Target: a mean nearest-neighbour distance of 2.199 Å, within 0.020 Å. Candidates: 12 crystals that contain nitrogen. Method: PET-OMat-S in UPET, one crystal per run.

For each candidate the mean atomic mass is known in advance. The values are as follows.

| candidate | structure | mean atomic mass (u) |
|---|---|---|
| Sc6Cr2CN | Fm-3m | 39.97 |
| NaPN2 | I-42d | 20.49 |
| V2CN | R-3m | 31.98 |
| TiCrN2 | P4/mmm | 31.97 |
| InB4PN4 | R3m | 24.51 |
| Ta2Nb2C3N | P3m1 | 74.72 |
| TiMo2CN2 | P-3m1 | 46.63 |
| Ti3N2O3 | Cmc2_1 | 27.45 |
| ZrHfCN | P3m1 | 73.93 |
| Ta2Nb2CN3 | P3m1 | 75.22 |
| ScInN2 | P2/m | 46.95 |
| Hf3CN2 | Cmcm | 95.92 |

For crystals that contain nitrogen, previous results indicate that the mean nearest-neighbour distance mostly rises with the mean atomic mass: a higher mean atomic mass tends to mean a larger mean nearest-neighbour distance. The choice of candidate follows this trend.

First up is Hf3CN2, with a calculated mean nearest-neighbour distance of 2.273 Å.

Since the value is too high, the next choice is Ta2Nb2CN3, whose mean atomic mass of 75.22 u is lower. It yields 2.212 Å.

This is close enough to the target, and the search among the candidates ends here after two runs.